The question here is at which biaxial strain in the (001) plane the density of NiPtSiGe (Pm) reaches 9.80 g/cm³, within 0.02 g/cm³. We'll answer it with PBE calculations in SIESTA. We can only run it at -2.4, -1.2, 0, +1.2 and +2.4 %, so those are the settings to pick from.

Starting at 0 %, we get 10.00 g/cm³. We know that stretching a crystal usually lowers its density. With the current value too high, the sensible next step is +1.2 %, and that gives 9.89 g/cm³. A linear estimate based on the last two runs says about +2.2 %. The nearest setting we have is +2.4 %, giving 9.79 g/cm³. So we're within the tolerance, and that ends the search.